## A target volume per atom for HfC (rock salt) and the biaxial strain in the plane normal to [001] that yields it

The volume per atom of HfC (rock salt) depends on the biaxial strain in the plane normal to [001]. We look for the biaxial strain in the plane normal to [001] that gives 12.49 Å³, within 0.05 Å³. For this we run PBEsol calculations in the unnamed plane-wave code. Settings in between cannot be run. The allowed settings are -2, -1, -0.5, 0, +0.5, +1.5, +2.5 and +3 %.

The first run is at 0 %. It gives 12.22 Å³. The last result was too low. The next step follows from the fact that stretching a crystal usually gives it more volume. We therefore try +2.5 %. The run gives 12.72 Å³.

By a straight line through the last two points, the target lies at about +1.35 %. We run at +1.5 %, the nearest setting. This gives 12.52 Å³. The result agrees with 12.49 Å³ within the tolerance. The search ends after three runs.